How to set the thickness of a hydrogen-capped film with (11-20) faces so that Ge (P6_3/mmc) reaches a chosen ionisation energy

The question is at which thickness of a hydrogen-capped film with (11-20) faces the ionisation energy of Ge (P6_3/mmc) reaches 5.381 eV, within 0.050 eV. I answered it with PBEsol calculations in GPAW. You can't pick an arbitrary value here. Runs are possible only at 4, 6, 8 and 10 Å.

The run at 6 Å is the starting point, and it yields 4.954 eV. Too low, but a single run doesn't show the trend. A second run at 8 Å gives 4.638 eV. That step went the wrong way, so the next run is on the other side, at 4 Å. It gives 5.401 eV. The result is within the tolerance around the target, which ends the search after three runs.

Here is the full list of runs, in the order I ran them:

| thickness (Å) | ionisation energy (eV) |
|---|---|
| 6 | 4.954 |
| 8 | 4.638 |
| 4 | 5.401 |